# Search among crystals that contain silicon for a target mean nearest-neighbour distance

The aim is to find, among 11 crystals that contain silicon, one with a mean nearest-neighbour distance of 2.35 Å within 0.01 Å. Candidates are calculated one at a time with PBEsol in GPAW 26.7.0. The following table lists the mean atomic mass of each candidate, which is already known.

| candidate | structure | mean atomic mass (u) |
|---|---|---|
| Si2GeSnP4 | I-4 | 46.43 |
| Si4GeSnC4 | P3m1 | 35.17 |
| HfCo2Si2 | I4/mmm | 70.51 |
| InNiSi | I4mm | 67.20 |
| TiTaCo2Si2 | Pmn2_1 | 67.14 |
| Mo2SiC | R-3m | 58.00 |
| Hf3Si2 | P4/mbm | 118.33 |
| Ni8Si7Ge | Pm | 46.17 |
| Si4Ge5Sn | Cm | 59.42 |
| ZrTi3Si8 | Amm2 | 38.29 |
| Si2Ge3C | P3m1 | 47.68 |

Earlier results for crystals that contain silicon show that those with a higher mean atomic mass mostly have a larger mean nearest-neighbour distance. This guides the choice of candidates.

The calculation for Si4GeSnC4, the first candidate, gives a mean nearest-neighbour distance of 1.94 Å. This is too low, so a crystal with a higher mean atomic mass is taken next: HfCo2Si2, whose mean atomic mass is 70.51 u. It gives 2.35 Å. This crystal is the one sought, and the search ends here.